Which of the crystals that contain vanadium has the wanted density of states near the Fermi level?

We have 9 crystals that contain vanadium. We look for one with a density of states near the Fermi level of 0.901 states/eV per atom, within 0.030 states/eV per atom. Each candidate is calculated separately with PBEsol, using the unnamed plane-wave code.

Each candidate's volume per atom is known from earlier calculations and is shown in the table.

```
candidate  structure  volume per atom (Å³)
V3RuCN3         P3m1                  8.83
Ti3VSi4         Pmmm                 13.76
ErV          WC type                 18.76
Nb2VCN2       I4/mmm                 10.11
V7Cu          I4/mmm                 12.77
TaV2WC4         C2/m                  9.71
TaV2CrC4        C2/m                  9.29
V7Ir          I4/mmm                 12.94
ThV2H2        P6/mmm                 12.29
```

Earlier results for crystals that contain vanadium show that those with a larger volume per atom mostly have a higher density of states near the Fermi level. We use this to choose the next candidate.

First we calculate V7Cu. This gives 1.179 states/eV per atom. This is too high. So we pick a crystal with a smaller volume per atom: ThV2H2, with 12.29 Å³. It gives 0.904 states/eV per atom. This matches the target of 0.901 states/eV per atom, so this crystal is the answer.